To find an effective electron mass of 0.48 mₑ, within 0.01 mₑ, among 11 crystals that contain germanium, I ran rSCAN calculations in VASP 6.6.1 for one candidate after another. The crystal structures had been relaxed with r2SCAN before these calculations.

For each candidate, the band gap from earlier calculations is as follows.

\begin{tabular}{lr}
\hline
candidate & band gap (eV) \\
\hline
SiGe5N8 (R-3m) & 2.69 \\
Si4GeSn2PbO16 (Cm) & 2.15 \\
ZrSi2GeO8 (Cm) & 4.38 \\
HfAl4Si2GeO14 (Cm) & 4.64 \\
SiGeAs2O (P2\_1) & 1.15 \\
ScGe2SbTe5 (Cm) & 0.40 \\
SiGeN2O (P2\_1) & 4.41 \\
Sc4GeSnTe8 (C222) & 0.44 \\
ZnGeO2 (Cmmm) & 0.75 \\
Sr2MgGe2O7 (P-42\_1m) & 4.32 \\
HfGeO4 (C2/m) & 4.22 \\
\hline
\end{tabular}

As a guide, earlier results for crystals that contain germanium suggest that a larger band gap usually goes with a larger effective electron mass, and candidates are chosen on that basis.

The calculation for HfAl4Si2GeO14, the first candidate, gives 0.52 mₑ. The value is too high. Moving to a smaller band gap, the next candidate was HfGeO4, with 4.22 eV, and it gave 0.48 mₑ. This crystal is therefore the one that was sought.